## Screening crystals that contain gallium by estimated Vickers hardness

Here we go through 9 crystals that contain gallium, calculating the estimated Vickers hardness of one at a time with LDA in GPAW 26.7.0, until one reaches 4.36 GPa within 0.20 GPa. The table below lists the formation energy of each candidate, taken from earlier calculations.

```
candidate,formation energy (eV/atom)
GaAs (zinc blende),-0.3161
GaAlP2 (P-4m2),-0.4971
GaP (zinc blende),-0.3886
Ga3InSb4 (P-4m2),-0.1158
Al2GaAs2P (I-4m2),-0.4574
AlGaIn2Sb4 (Pmm2),-0.1084
GaBP2 (P-4m2),-0.1873
GaAlAs2 (P3m1),-0.3823
Ga4SbAs2P (P-42m),-0.2527
```

In earlier results for crystals that contain gallium, a higher formation energy usually came with a lower estimated Vickers hardness. The search makes use of this.

First we calculate GaP and obtain 8.01 GPa. The result is above the target. Next is GaBP2, with a higher formation energy of −0.1873 eV/atom, which gives 12.66 GPa. With GaBP2, we moved away from the target, which the rule of thumb did not predict. The formation energy alone does not decide the outcome. The search continues. We need a lower value, so we choose AlGaIn2Sb4 with its higher formation energy of −0.1084 eV/atom. It gives 4.02 GPa. A straight line through the last two results puts the target at a formation energy of about −0.1115 eV/atom. Of the crystals left, Ga3InSb4 comes nearest, at −0.1158 eV/atom, and gives 4.22 GPa. This crystal meets the target of 4.36 GPa, so the search stops after four runs.